Searching crystals that contain yttrium for a wanted density

Which of 13 crystals that contain yttrium has a density of 7.926 g/cm³, within 0.100 g/cm³? We calculate the density with PBEsol in Quantum ESPRESSO, one candidate at a time. We do not need to calculate the mean atomic mass. It is known for all candidates:

```
candidate         structure  mean atomic mass (u)
Y4Se3S                Pm-3m                  78.1
Y4Sc3InN8              P2/m                  44.8
YFeS3      cubic perovskite                  48.2
KYCdN2                P-4m2                  53.7
YSc2N3               I4/mmm                  36.8
YAg3Si2              P6/mmm                  78.1
YSc5N6                 Pmmm                  33.1
La2YSc3O9              P3m1                  43.0
Y2GaInN4             P4/mmm                  52.3
Y2ZnHg              Heusler                 110.9
Y2InN3               I4/mmm                  55.8
Sr2YTaO6               I4/m                  54.1
YVCu2Si4               P4mm                  47.4
```

Earlier results for crystals that contain yttrium link the two properties: a higher mean atomic mass mostly comes with a higher density. This holds for crystals that contain yttrium, and we use it to guide the choice. Our first calculation is for YSc5N6. It gives 4.713 g/cm³. That is too low. So next we pick a crystal with a higher mean atomic mass: Y4Se3S, at 78.1 u. It gives 5.801 g/cm³. This is too low, so we go to a crystal with a higher mean atomic mass. That is Y2ZnHg, with 110.9 u. Its result is 7.881 g/cm³. The search is over after three runs: this crystal is the one we were looking for.